This section determines the pressure that gives ReMoS4 (P-3m1) a volume per atom of 16.662 Å³, within 0.030 Å³, from PBE+D3(BJ) calculations in GPAW. The available settings are limited to 0, 0.5, 1 and 2 GPa.

The first run, at 0 GPa, gives 16.970 Å³. The current value is too high. Since pressure lowers the volume per atom, the next run uses 1 GPa and gives 16.673 Å³. This satisfies the tolerance, and the search concludes.